My goal was a mean nearest-neighbour distance of 2.087 Å for BaSr2Ge3O9 (P4/mmm), within 0.002 Å, by adjusting the biaxial strain in the (110) plane. I did the calculations in VASP at the PBEsol level. I can't choose the setting freely. The runs can be done at 0, +1.5, +3 and +4.5 % and at no other values.

The first calculation was at 0 %. It came out at 2.070 Å. The value so far was too low. Since stretching a crystal usually moves its atoms apart, I knew which side to go to, and the next run at +3 % gave 2.095 Å. Following a straight line through the last two results, I expected the target near +2.0 %. So I tried +1.5 %, the nearest setting, and got 2.086 Å. Close enough to the target, so I stopped here.